To find the pressure giving BaZrO3 (cubic perovskite) a density of 6.49 g/cm³ (tolerance 0.02 g/cm³), a series of PBEsol calculations was carried out in CP2K. Runs can be carried out at 0, 3, 6 and 9 GPa, and nowhere in between.

The search begins at 0 GPa, which gives 6.16 g/cm³. At this stage the result is too low. It is known that pressure raises the density, so the search moved to 3 GPa, which gave 6.27 g/cm³. A linear estimate from the last two runs puts the target at roughly 9.0 GPa. The closest setting available is 9 GPa, and it gives 6.48 g/cm³. With 6.48 g/cm³ at 9 GPa, the target of 6.49 g/cm³ is reached. In total, three runs were made.